## Selection of crystals of space group R3m by maximum atomic spin moment

Which of 14 crystals of space group R3m has a maximum atomic spin moment of 1.0 μB, within 0.2 μB? The maximum atomic spin moment is calculated for one candidate at a time with PBE in CP2K. All structures are those obtained by prior relaxation with PBEsol.

From earlier calculations, the candidates have the following densities of states near the Fermi level.

<table>
<tr><th>candidate</th><th>DOS within 0.2 eV of the Fermi level (states/eV per atom)</th></tr>
<tr><td>CrCdTe2</td><td>0.5</td></tr>
<tr><td>CoCu2Ag</td><td>0.6</td></tr>
<tr><td>Ti2Cr2MoN5</td><td>1.0</td></tr>
<tr><td>HfTi2Cr2N5</td><td>0.9</td></tr>
<tr><td>V2NiIrSi2</td><td>0.8</td></tr>
<tr><td>NbCrSiC</td><td>0.7</td></tr>
<tr><td>CaRu2PbO6</td><td>1.0</td></tr>
<tr><td>Mn2NiCuSb2</td><td>0.3</td></tr>
<tr><td>Hf2VMo2N5</td><td>0.5</td></tr>
<tr><td>V2NiPtSi2</td><td>0.9</td></tr>
<tr><td>Zr2VMo2N5</td><td>0.5</td></tr>
<tr><td>V2CoNiSi2</td><td>0.9</td></tr>
<tr><td>NbCrCN</td><td>0.3</td></tr>
<tr><td>HfVSiC</td><td>0.6</td></tr>
</table>

For crystals of space group R3m, earlier results indicate that the maximum atomic spin moment mostly falls as the density of states near the Fermi level rises: a higher density of states near the Fermi level usually means a smaller maximum atomic spin moment. This informs the selection.

For HfTi2Cr2N5, the first candidate, the maximum atomic spin moment comes out as 0.0 μB. To raise the result, NbCrSiC, with a lower density of states near the Fermi level of 0.7 states/eV per atom, is calculated next: 1.8 μB. The last two results, joined by a straight line, point to a density of states near the Fermi level near 0.8 states/eV per atom. Among those left, V2NiIrSi2 at 0.8 states/eV per atom is closest, and it gives 0.9 μB. This crystal is therefore the one sought, and the search ends.